I am searching for the biaxial strain in the (001) plane that brings the density of Y2O3 (Ia-3) to 5.128 g/cm³, within 0.008 g/cm³. Each run is a PET-OMAD-S calculation in UPET. The settings open to me are -3, -2, -1 and 0 %, and nothing else.

First setting tried: -2 %. Result: 5.231 g/cm³.

Result is too high. From physics, stretching a crystal usually lowers its density. Next I ran 0 %, and it gave 5.124 g/cm³.

That matches 5.128 g/cm³ within tolerance. Done.